### Search over pressure for a chosen density of Ir2Si (P6_3/mmc)

For Ir2Si (P6_3/mmc), the pressure is varied until the density reaches 17.256 g/cm³ within 0.050 g/cm³. All runs use r2SCAN in VASP. The set of permitted settings is limited to 0, 5, 10 and 20 GPa.

The search starts at 20 GPa, where the result is 17.704 g/cm³. The result is too high, and because pressure raises the density, the search moves to 10 GPa. This run gives 17.238 g/cm³. The target of 17.256 g/cm³ is met within the tolerance after two runs. Exactly 17.256 g/cm³ would follow at about 10.39 GPa, by interpolation between the runs.